## Which of the crystals that contain aluminium has the wanted effective electron mass

Among 12 crystals that contain aluminium, the question is which has an effective electron mass of 0.274 mₑ, within 0.010 mₑ. To answer it, candidates are calculated in turn with PBE+D4 in VASP.

The following table collects the band gap of the candidates from earlier calculations.

| candidate | structure | band gap (eV) |
|---|---|---|
| AlInAs2 | P-4m2 | 0.70 |
| Al2Ga2AsP3 | Fmm2 | 1.40 |
| AlGaIn2S6 | P-6m2 | 0.38 |
| InAlSb2 | P-4m2 | 0.53 |
| Al5AuS8 | F-43m | 1.16 |
| AlGaIn2O6 | P-6m2 | 1.77 |
| AlIn2N3 | Cmc2_1 | 0.69 |
| AlP | zinc blende | 1.57 |
| NaAlTe2 | I4/mcm | 1.23 |
| AlAs | zinc blende | 1.44 |
| AlN | wurtzite | 4.26 |
| Sr2AlSbO6 | Fm-3m | 2.06 |

To choose among the candidates, we use what earlier results for crystals that contain aluminium show: a larger band gap mostly comes with a larger effective electron mass. The first candidate is Al5AuS8, with an effective electron mass of 0.234 mₑ. That is too low, so the next candidate has a larger band gap: AlP, with 1.57 eV. It gives 0.322 mₑ. The last two points, on a straight line, reach the target at a band gap near 1.35 eV. The nearest candidate still untried is Al2Ga2AsP3 (1.40 eV), which gives 0.343 mₑ. The rule of thumb fails for Al2Ga2AsP3, whose result lies further from the target. Something besides the band gap plays a part, and the search continues. Since the result lies above the target, we turn to a crystal with a smaller band gap. This is NaAlTe2, at 1.23 eV, and it gives 0.278 mₑ. The search ends with this crystal, after four runs.